The aim is to find which of 12 crystals of space group C2/m has an effective electron mass of 1.709 mₑ, within 0.060 mₑ. The effective electron mass is calculated for one candidate at a time, with r2SCAN in the unnamed code. Earlier calculations provide the band gap of the candidates. The following table summarises them.

\begin{tabular}{lr}
\hline
candidate & band gap (eV) \\
\hline
Bi4PIO4 & 0.75 \\
YAlN2 & 0.90 \\
Sc2Ga2InN5 & 2.36 \\
YSc4AlN6 & 0.61 \\
ZrTiZn2O6 & 2.65 \\
LiAu7O4 & 0.72 \\
ScAl2Cu3O6 & 2.38 \\
RbK5F6 & 6.80 \\
TlAu7O4 & 1.04 \\
ThZr2O6 & 5.02 \\
ZnCdHgO3 & 0.70 \\
Sc2Si2O7 & 4.95 \\
\hline
\end{tabular}

Within crystals of space group C2/m, earlier results show a trend. Those whose band gap is larger mostly have an effective electron mass that is larger. This trend guides which candidate is taken next. Beginning with ScAl2Cu3O6, the calculated effective electron mass is 0.704 mₑ. Since the result is too low, ThZr2O6 is chosen next for its larger band gap of 5.02 eV. It yields 1.698 mₑ. With this result, the target of 1.709 mₑ is met within the tolerance. The crystal sought has thus been found.